### Selecting from crystals that contain carbon by density of states near the Fermi level

We seek, among 10 crystals that contain carbon, one with a density of states near the Fermi level of 0.751 states/eV per atom (tolerance 0.010 states/eV per atom). Candidates are calculated one by one with r2SCAN+D3(BJ) in the unnamed plane-wave code. Earlier calculations give the volume per atom of each candidate, listed below.

```
candidate  structure  volume per atom (Å³)
TiNbPC        P4/mmm                13.078
HfTiC            R3m                14.505
NbMo3C2N2       P3m1                10.326
CaGaC         P4/nmm                17.226
Nb5CN4          R-3m                10.747
MoSiC2        P6_3mc                11.510
HfTaNbC3        Imm2                11.450
HfTi2CN2      I4/mmm                10.441
Zr3CN2         P-3m1                12.286
TaNbC2          R-3m                11.073
```

Earlier results suggest that, for crystals that contain carbon, a larger volume per atom usually comes with a higher density of states near the Fermi level, so we choose accordingly.

First, TiNbPC: 0.476 states/eV per atom. Since the value falls short of the target, we choose a larger volume per atom: CaGaC (17.226 Å³), which gives 0.754 states/eV per atom. The result agrees with the target of 0.751 states/eV per atom within the tolerance, so this is the crystal sought.